The aim is a density of 5.32 g/cm³ for SnSeS (Cm), within 0.01 g/cm³, and the biaxial strain in the (001) plane needed for it is determined by calculation (PBE+D3(BJ), VASP). The choice of setting is confined to -1.6, -0.8, 0, +0.8 and +1.6 %, as runs cannot be performed anywhere else.

A first run was made at 0 %, giving 5.28 g/cm³. The value obtained so far is too low. Since stretching a crystal usually lowers its density, the next run is made with −1.6 %, which gives 5.37 g/cm³. According to a straight line through the last two points, the target lies at about −0.71 %. A run at the nearest setting, −0.8 %, yielded 5.33 g/cm³. The target is met at −0.8 %, with 5.33 g/cm³. In total, three runs were made.